Using VASP with PBEsol, we calculate the band gap of one candidate at a time until one of the 14 crystals of 5 elements comes within 0.10 eV of 2.33 eV.

For each candidate, the mean nearest-neighbour distance is known from previous calculations. We list these values first.

| candidate | structure | mean nearest-neighbour distance (Å) |
|---|---|---|
| LiZnPTe2Se2 | C2 | 2.374 |
| Hf4Si4P2ICl | I4mm | 2.631 |
| LaYTaNbO8 | P2 | 1.986 |
| Ti2Al2RhIrRu2 | I4mm | 2.598 |
| Ba4HfSnPb2O12 | P4/mmm | 2.255 |
| Ag2HgGeTe3Se | Ama2 | 2.600 |
| Al2GaSb3As4P2 | Cm | 2.485 |
| MgZnAl3GaO8 | R3m | 1.930 |
| CsRbSI3Br3 | R3m | 2.863 |
| K4AgAuSbAs | Cm | 2.981 |
| BaSrMgTeO6 | F-43m | 2.128 |
| YSc4AlGaN7 | Cm | 2.128 |
| KSrSiO3F | P-6m2 | 1.965 |
| Mg5HgTeSe4S | Cm | 2.560 |

Earlier results for crystals of 5 elements suggest a trend: a larger mean nearest-neighbour distance usually comes with a smaller band gap. The choice of candidates follows this trend. We begin with K4AgAuSbAs, which gives 1.02 eV. That is too low, so we turn to a crystal with a smaller mean nearest-neighbour distance: Hf4Si4P2ICl, with 2.631 Å. It gives 0.00 eV. Here the rule of thumb fails: Hf4Si4P2ICl takes us further from the target. The mean nearest-neighbour distance alone does not decide the result, but we continue. To bring the result up, we pick a crystal with a smaller mean nearest-neighbour distance, namely BaSrMgTeO6 at 2.128 Å. The calculation gives 2.27 eV. This result agrees with 2.33 eV within the tolerance, and the search ends with this crystal after three runs.